**The minimum direct gap across crystals that contain cadmium and the crystal closest to a target**

We are looking among 11 crystals that contain cadmium for one with a minimum direct gap of 3.08 eV, give or take 0.10 eV. Each candidate is calculated separately with DD-RSH-CAM in the unnamed plane-wave code. Structure relaxation was done first, with r2SCAN, and the values here build on those structures. Listed below is the known mean atomic mass for each of the candidates.

| candidate | structure | mean atomic mass (u) |
|---|---|---|
| CdS | R3m | 72.23 |
| MgCdSe2 | I-42d | 73.66 |
| Cd4SeS3 | Pmm2 | 78.10 |
| SrCd2O3 | Immm | 60.07 |
| ZnCd2C3N6 | C2/m | 34.19 |
| CdTe | R3m | 120.00 |
| MgCdTe2 | I-42d | 97.98 |
| AlCdNO | Pmc2_1 | 42.35 |
| MgCdS2 | I-42d | 50.21 |
| Zn3CdSeS3 | R3m | 60.46 |
| HfCdO3 | R-3 | 67.78 |

For crystals that contain cadmium, earlier results point to a pattern: when the mean atomic mass is higher, the minimum direct gap is mostly smaller. We choose candidates with that in mind.

The first candidate is MgCdTe2, and its minimum direct gap comes out as 2.78 eV. Since that is too low, we choose MgCdSe2, with a lower mean atomic mass of 73.66 u, and obtain 3.11 eV. That matches the target 3.08 eV within the tolerance, so this is the crystal we wanted.